We want to find the biaxial strain in the (001) plane at which Ge (diamond) has a density of 4.833 g/cm³, within 0.008 g/cm³. To find it, we use calculations with GFN1-xTB, carried out in tblite. Calculations are available only at the following settings: 0, +1.2, +2.4 and +3.6 %.

The search begins at 0 %, where the result is 4.943 g/cm³.

The value so far is too high. Since stretching a crystal usually lowers its density, the next setting should lie on the side this indicates, so we try +2.4 %. It gives 4.829 g/cm³.

With this, the target of 4.833 g/cm³ is met within the tolerance, and the search is complete.